Which of 8 films with (010) faces has a work function of 4.67 eV, within 0.03 eV? The work function is calculated with LDA in VASP, one candidate at a time. Earlier calculations give the mean nearest-neighbour distance of each candidate:

| candidate | crystal structure | film | mean nearest-neighbour distance (Å) |
|---|---|---|---|
| Al5Cu2(010) | P-1 | 11.3 Å | 2.544 |
| ZrTiSi4(010) | Pmmn | 3.6 Å | 2.452 |
| InSb(010) | Pmmn | 11.7 Å | 3.001 |
| CoNiSi2(010) | Pmn2_1 | 10.3 Å | 2.241 |
| TiVCo2Si2(010) | P2_1/m | 5.4 Å | 2.286 |
| HfTiSi2(010) | P2_1/m | 7.3 Å | 2.468 |
| IrWO4(010) | Cmmm | 13.3 Å | 1.947 |
| ZrPtSi(010) | Pnma | 7.8 Å | 2.505 |

The choice of candidate rests on a trend from earlier results for films with (010) faces. Those with a larger mean nearest-neighbour distance mostly show a smaller work function.

The calculation for TiVCo2Si2(010), the first candidate, gives 4.94 eV. Above the target: the next choice is ZrPtSi(010), with a larger mean nearest-neighbour distance of 2.505 Å, giving 4.68 eV. Its value matches the target of 4.67 eV within the tolerance, so this is the crystal we were looking for.